### A target substitution energy among bismuth-doped crystals

We search 10 bismuth-doped crystals for a substitution energy of 1.063 eV, within 0.200 eV, calculating one candidate at a time with HSE06 in the unnamed plane-wave code.

Each candidate has already had its change in volume per atom calculated, and these earlier results are summarised below.

```
candidate    crystal structure                      defect  change in volume (%)
Ga4SnSb2Se               I-42m  Bi-doped, cell of 40 atoms                  0.51
In2Ge2O7                  C2/m  Bi-doped, cell of 33 atoms                  2.45
MgCd2Hg2Te5              I-4m2  Bi-doped, cell of 30 atoms                  0.47
HgZnTe2                  I-42d  Bi-doped, cell of 32 atoms                  0.37
MoN                    WC type  Bi-doped, cell of 36 atoms                  3.98
WN                     WC type  Bi-doped, cell of 36 atoms                  5.65
CdSnO3                    Pnma  Bi-doped, cell of 40 atoms                  2.04
Ir5Sn7                    I4mm  Bi-doped, cell of 36 atoms                  0.58
In2S3                     R-3c  Bi-doped, cell of 40 atoms                  1.49
CuAgHgSiSe4                I-4  Bi-doped, cell of 32 atoms                  1.96
```

For bismuth-doped crystals, earlier results indicate that the change in volume per atom and the substitution energy mostly rise together, with a larger change in volume per atom going with a higher substitution energy. We let this guide the search. The first candidate is Bi-doped Ir5Sn7, whose substitution energy comes out at 0.607 eV. The result is too low, so we pick Bi-doped In2S3, which has a larger change in volume per atom of 1.49 %. Its calculation gives 1.120 eV. We have therefore found the crystal in question and can stop here.